How the biaxial strain in the (0001) plane sets the minimum direct gap of W3MoS8 (P-6m2)

At what biaxial strain in the (0001) plane does the minimum direct gap of W3MoS8 (P-6m2) reach 1.551 eV, to within 0.010 eV? Calculations with MS2 in GPAW answer the question. Each structure had first been relaxed with PBE+D3(BJ), a separate method from that used for the calculations themselves. The choice is limited, as the calculations can be carried out only at -2.25, -1.5, -0.75 and 0 %.

The first run, at 0 %, gives 1.464 eV. The search began at an extreme setting, and the result came out too low. That leaves settings on one side only. Trying -1.5 % next gives 1.650 eV. On a straight line through the last two points, the target falls at about -0.70 %. The closest setting we can use is -0.75 %, and it yields 1.554 eV. Close enough to the target of 1.551 eV, that result ends the search.